Among 8 crystals of three elements, which one has a band gap close to 2.31 eV? We accept anything within 0.20 eV. Each run is a PBE0@PBE calculation in GPAW 26.7.0. The structures were relaxed beforehand. That was done with PBE. One thing is known in advance: the mean atomic mass. This table gives it for each candidate.

| candidate | structure | mean atomic mass (u) |
|---|---|---|
| LuAlO3 | C2/m | 50.0 |
| Pb2SO5 | C2/m | 65.8 |
| Lu2Ge2O5 | P-3m1 | 63.9 |
| Zn2TeSe | P-4m2 | 84.3 |
| AlGa2N3 | P3m1 | 34.7 |
| NaBiO2 | R-3m | 66.0 |
| CaPbF4 | R-3m | 53.9 |
| MgCdTe2 | P3m1 | 98.0 |

Here is a rule of thumb for crystals of three elements. When the mean atomic mass is higher, the band gap is mostly smaller. Earlier results support this, and we use it to choose.

First up is AlGa2N3, which gives 4.07 eV. Above target. We go to CaPbF4, with its higher mean atomic mass of 53.9 u, and get 6.73 eV. With CaPbF4, we got further from the target. The rule of thumb did not hold here. The mean atomic mass clearly is not the whole story. We need to bring the value down, so the next crystal should have a higher mean atomic mass. We pick Zn2TeSe (84.3 u) and get 2.47 eV. That is close enough to the target. This crystal is the one, and it took three runs to find.